**Finding a target transverse speed of sound within crystals of space group I4/mmm**

Among 12 crystals of space group I4/mmm, we look for a transverse speed of sound of 1.64 km/s, allowing a tolerance of 0.10 km/s. The transverse speed of sound is computed with SevenNet-l3i5 in SevenNet 0.13.0, one candidate at a time.

Earlier calculations provide the mean nearest-neighbour distance for every candidate. These values are collected below.

```json
[
  {"candidate": "TiTa2V2C5", "mean nearest-neighbour distance (Å)": 2.116},
  {"candidate": "Ta3NbIr4", "mean nearest-neighbour distance (Å)": 2.803},
  {"candidate": "Zr2HfCN2", "mean nearest-neighbour distance (Å)": 2.294},
  {"candidate": "Fe2CoNi", "mean nearest-neighbour distance (Å)": 2.448},
  {"candidate": "HfCr2CN2", "mean nearest-neighbour distance (Å)": 2.078},
  {"candidate": "YSc2GaN4", "mean nearest-neighbour distance (Å)": 2.184},
  {"candidate": "Sc4GaN5", "mean nearest-neighbour distance (Å)": 2.172},
  {"candidate": "SnPb4Se5", "mean nearest-neighbour distance (Å)": 3.076},
  {"candidate": "Co2NiAg", "mean nearest-neighbour distance (Å)": 2.598},
  {"candidate": "Hf3C2N", "mean nearest-neighbour distance (Å)": 2.294},
  {"candidate": "Li5Br4Cl", "mean nearest-neighbour distance (Å)": 2.648},
  {"candidate": "Ba2Sr2P2O", "mean nearest-neighbour distance (Å)": 2.823}
]
```

Earlier results for crystals of space group I4/mmm show that those with a larger mean nearest-neighbour distance mostly have a lower transverse speed of sound. This tendency guides the choice among the candidates.

The first candidate is Hf3C2N, with a transverse speed of sound of 3.48 km/s. Since the result is too high, the next candidate should have a larger mean nearest-neighbour distance. We choose Ba2Sr2P2O, with 2.823 Å, and obtain 2.28 km/s. The result lies above the target. Moving to a larger mean nearest-neighbour distance, we calculate SnPb4Se5 (mean nearest-neighbour distance 3.076 Å) and find 1.69 km/s. With this result, the crystal sought has been found, after three runs in total.